Our goal is a crystal with a bulk modulus of 127 GPa, within 3 GPa, chosen from 9 crystals of space group P4mm that contain oxygen. The calculations use r2SCAN in the unnamed plane-wave code, and we run them for one candidate at a time. The following table gives one value per candidate: its mean nearest-neighbour distance, as found in earlier calculations.

```
candidate,mean nearest-neighbour distance (Å)
HfTiPb2O6,2.0407
La2SnPbO2,2.6449
TaNbP2O10,1.6009
GeSnO2,2.1147
Ba2TiPbO6,2.1448
BaSnO2,2.3122
NaTi2BiO6,1.9454
CaSnO2,2.1879
ZrTiPb2O6,2.0615
```

When we choose among the candidates, a pattern from earlier results helps. In crystals of space group P4mm that contain oxygen, those with a larger mean nearest-neighbour distance mostly have a lower bulk modulus.

First we take NaTi2BiO6, for which the bulk modulus is 74 GPa. Too low, so next comes TaNbP2O10 with a smaller mean nearest-neighbour distance of 1.6009 Å, giving 127 GPa. We can stop here: this crystal meets the target of 127 GPa.